The task: find, among 10 crystals that contain hafnium, a crystal whose bulk modulus is 39 GPa within 1 GPa. We run PBE+D3(BJ) in VASP, one candidate at a time. We already have the mean nearest-neighbour distance for all candidates from earlier calculations. Here they are.

\begin{tabular}{lr}
\hline
candidate & mean nearest-neighbour distance (Å) \\
\hline
ZrHf2SeS5 (Cm) & 2.55 \\
ZrHf2Se6 (P-31m) & 2.67 \\
Hf3SeS5 (R3) & 2.55 \\
ZrHf3Se8 (P-3m1) & 2.67 \\
ZrHfSe4 (P2/m) & 2.67 \\
HfTe2 (CdI2 type) & 2.87 \\
HfAsI (P3m1) & 2.73 \\
HfSiO (P4/nmm) & 2.22 \\
Hf2PtSnS8 (P2/m) & 2.48 \\
Hf2Se3S (P-3m1) & 2.62 \\
\hline
\end{tabular}

The choice follows a trend seen for crystals that contain hafnium. Earlier results show that a larger mean nearest-neighbour distance mostly comes with a lower bulk modulus.

Starting with ZrHfSe4, we get 37 GPa. Too low. We move to a smaller mean nearest-neighbour distance and take Hf2Se3S, with 2.62 Å, which gives 37 GPa. Since that is too low, we choose Hf3SeS5, with a smaller mean nearest-neighbour distance of 2.55 Å, and obtain 39 GPa. That matches the target 39 GPa within the tolerance, so this is the crystal we wanted.